Finding a target volume per atom among crystals that contain molybdenum

Among 9 crystals that contain molybdenum, we look for a volume per atom of 12.843 Å³, within 0.200 Å³. Calculations with MACE-MPA-0 in MACE 0.3.16 test the candidates one after another.

Known beforehand is the mean atomic mass of each candidate:

| candidate | structure | mean atomic mass (u) |
|---|---|---|
| PtIrWMo | Pmm2 | 167 |
| Ca2ZnMoO6 | I4/m | 34 |
| RuMo | Pmma | 99 |
| NbMo3N4 | P-6m2 | 55 |
| TaMo | P4/mmm | 138 |
| RuMo3N4 | P-6m2 | 56 |
| Mo5SiB2 | I4/mcm | 66 |
| Ni2RuMo | Pmmm | 79 |
| TaMoN2 | P6_3/mmc | 76 |

A rule from earlier results applies to crystals that contain molybdenum. Those with a higher mean atomic mass mostly have a larger volume per atom. So the mean atomic mass guides the choice. We start with RuMo. The result is 14.977 Å³. Too high. We move to a lower mean atomic mass and pick Mo5SiB2 (66 u). The result is 12.582 Å³. The linear estimate is a mean atomic mass of about 70 u. Nearest among the rest is TaMoN2, with 76 u. Its result is 10.404 Å³. This goes against the rule of thumb. TaMoN2 moved the result away from the target. Other factors matter besides mean atomic mass. The search continues. Since the last result is too low, Ni2RuMo is chosen next for its higher mean atomic mass of 79 u. The calculation gives 12.914 Å³. That is close enough to 12.843 Å³. The search ends after four runs.